## Biaxial strain in its plane as a control on the electron affinity of Zr4Se3S5 (single layer)

We ask at which biaxial strain in its plane the electron affinity of Zr4Se3S5 (single layer) reaches 5.486 eV, within 0.006 eV, and answer this with LDA calculations in GPAW. Structural relaxation had been carried out beforehand with PBEsol, and these structures were used without change. Calculations are available only at the following settings: 0, +0.8, +1.6 and +3.2 %.

We begin at +1.6 %, where the calculation yields 5.458 eV. The value lies below the target. Since one run alone cannot show the direction, we try 0 % next and obtain 5.521 eV. A linear estimate from the last two results places the target near +0.89 %. We therefore run at +0.8 %, the closest available setting, and obtain 5.489 eV. This meets the target of 5.486 eV within the tolerance, which concludes the search after three runs.